# A target elastic constant C11 among crystals of space group I-42d

The task is to find which of 10 crystals of space group I-42d has an elastic constant C11 of 76.50 GPa, give or take 2.00 GPa. Each candidate is calculated in turn with HSE06, using VASP. The table below gives the mean nearest-neighbour distance for each candidate, taken from earlier calculations.

| candidate | mean nearest-neighbour distance (Å) |
|---|---|
| SiO2 | 1.609 |
| MgSnAs2 | 2.614 |
| CdSiSb2 | 2.647 |
| CdGeP2 | 2.392 |
| CdSiP2 | 2.331 |
| AlAgTe2 | 2.675 |
| MgPbP2 | 2.559 |
| MgSiP2 | 2.320 |
| Ga2SiSe | 2.429 |
| CdSiAs2 | 2.434 |

In earlier results for crystals of space group I-42d, the mean nearest-neighbour distance and the elastic constant C11 have mostly moved in opposite directions, so that a larger mean nearest-neighbour distance meant a lower elastic constant C11. The search follows this trend.

1. First in line is CdGeP2, with a result of 114.32 GPa.
2. This is too high, so the next candidate should have a larger mean nearest-neighbour distance: AlAgTe2, with 2.675 Å. It gives 61.60 GPa.
3. Following a straight line through the latest pair of results gives a mean nearest-neighbour distance of about 2.595 Å. At 2.614 Å, MgSnAs2 is the closest candidate left, and it gives 76.47 GPa.

The value now falls within the accepted range around the target, so this is the crystal the search was after.